This search looks for the strain along [110] under uniaxial stress giving Rb3K3Au2O2 (P-4m2) a mean nearest-neighbour distance of 2.9397 Å, with a tolerance of 0.0010 Å. Each run is a SevenNet-l3i5 calculation in SevenNet. We can run at -2.4, -1.2, 0, +1.2 and +2.4 % and at no other settings.

At +1.2 % the calculation returns 2.9444 Å. Because stretching a crystal usually moves its atoms apart, and the current value is too high, -1.2 % is the setting to try next. It gives 2.9368 Å. Drawing a straight line through the last two points puts the target near -0.3 %. We run the nearest available setting, 0 %, and get 2.9438 Å. Closing this one unmatched. -1.2 % is the closest result (2.9368 Å), but like its neighbour it sits outside the tolerance. Since 2.9397 Å lies between the results for -1.2 % and 0 %, a straight-line estimate puts it at about -0.7 %.